Calculations with PBEsol in VASP serve to find the strain along [010] under uniaxial stress that brings the volume per atom of HfO2 (Pca2_1) to 10.81 Å³, to within 0.01 Å³. Calculations are available only at -1.6, -0.8, 0, +0.8 and +1.6 %, so the answer must be chosen from these settings.

Starting at +1.6 % gives 10.96 Å³. Because stretching a crystal usually gives it more volume, a value that is too high calls for a move to 0 %. That setting gives 10.88 Å³. A linear estimate from the last two results puts the target at about -1.40 %, so the run is made at -1.6 %, the closest setting available, and gives 10.81 Å³. The result is within the tolerance, which ends the search after three runs.